## Determination of the pressure at which SiGe (Pmma) attains a prescribed mean nearest-neighbour distance

The task is to find the pressure at which the mean nearest-neighbour distance of SiGe (Pmma) reaches 2.372 Å, within 0.003 Å. This is answered by calculations with SevenNet-l3i5 in SevenNet. Only the settings 0, 1.5, 3 and 6 GPa are available for the runs.

The initial calculation at 0 GPa yields 2.399 Å. The result so far is too high, and since pressure usually brings the atoms closer together, the setting 1.5 GPa is the appropriate next step. It gives 2.384 Å.

Drawing a straight line through the last two points puts the target near 2.7 GPa. The next run is therefore made at 3 GPa, the nearest available setting, and gives 2.371 Å. The result agrees with the target of 2.372 Å within the tolerance, so the search is complete after three runs.

The following table records each of the runs described above, in the order in which they were made.

| pressure (GPa) | mean nearest-neighbour distance (Å) |
|---|---|
| 0 | 2.399 |
| 1.5 | 2.384 |
| 3 | 2.371 |